Calculations with Stillinger-Weber, done in LAMMPS 22 Jul 2025, are used to find the strain along [100] under uniaxial stress at which the mean nearest-neighbour distance of ZnCd3S4 (Cm) comes to 2.424 Å, within a tolerance of 0.001 Å. For reference, the available settings are -2.4, -1.2, 0, +1.2 and +2.4 %, and no others.

At +1.2 %, the first calculation yields 2.443 Å. It is known that stretching a crystal usually moves its atoms apart. With the current value too high, the next setting to try is −1.2 %, which yields 2.431 Å.

A linear estimate from the last two runs puts the target near −2.6 %. The closest setting that can be used is −2.4 %, and it gives 2.424 Å. The result meets the target within the tolerance, which ends the search after three runs.

The table below lists every run described above, in the order in which they were made.

\begin{tabular}{lr}
\hline
strain (\%) & mean nearest-neighbour distance (Å) \\
\hline
1.2 & 2.443 \\
-1.2 & 2.431 \\
-2.4 & 2.424 \\
\hline
\end{tabular}